### Locating the biaxial strain in the (001) plane that yields the required density in Sb4Te3Se2S (Cm)

The aim is to find the biaxial strain in the (001) plane at which the density of Sb4Te3Se2S (Cm) reaches 6.070 g/cm³, to within 0.010 g/cm³. This is determined from calculations with PBE+D3(BJ) in VASP. The settings open to calculation are limited to -2, -1, 0, +1 and +2 %.

Starting at -1 %, the result is 6.291 g/cm³. At this stage the result is too high. It is known that stretching a crystal usually lowers its density, so the search moved to 0 %, which gave 6.215 g/cm³. On a linear estimate from the two latest runs, the target lies near +1.9 %. The nearest setting is +2 %, giving 6.067 g/cm³. As this is within the tolerance around the target, the search ends.